Goal of this search: a volume per atom of 11.926 Å³ for AlGaIn2O6 (Cm), with a tolerance of 0.009 Å³. The setting varied is biaxial strain in the (100) plane. Calculations use MACE-MPA-0+D3(BJ) in MACE. We may pick from -0.5, 0, +0.5 and +1 %. No other setting can be run.

The first run, at 0 %, gives 11.810 Å³.
Here the result is too low. It is known that stretching a crystal usually gives it more volume. Following this, we try +0.5 %. It yields 11.872 Å³.
By a straight line through the last two points, the target lies at about +0.94 %. The run at +1 %, the nearest setting, gives 11.932 Å³.
This is within the tolerance. The search ends.